## ZnO (zinc blende): finding the pressure that gives the wanted Grüneisen parameter

At what pressure does the Grüneisen parameter of ZnO (zinc blende) reach 0.43, within 0.02? We answer this with PET-OMAD-S calculations in UPET 0.3.1. Only a fixed set of settings can be run: 0, 1.5, 3 and 6 GPa.

Our first setting is 0 GPa. It gives 0.51. Since the first setting was at the end of the list and gave a value that is too high, the remaining settings all lie on one side. We take 1.5 GPa. The result is 0.44. Good, that is within the tolerance. No more runs are needed.